The density of NaMo6Se8 (R-3) is to be brought to 6.492 g/cm³, with a tolerance of 0.020 g/cm³, by varying the biaxial strain in the (0001) plane. All values are obtained from GFN1-xTB calculations in tblite. The settings at which a calculation may be performed are restricted to -2.4, -1.2, 0, +1.2 and +2.4 %.

The search is begun at +1.2 %, where 6.610 g/cm³ is found. The next setting is fixed by the observation that stretching a crystal usually lowers its density. As the present value is too high, the run is made at +2.4 %. It gives 6.488 g/cm³. Since this lies within the tolerance, no further run is needed.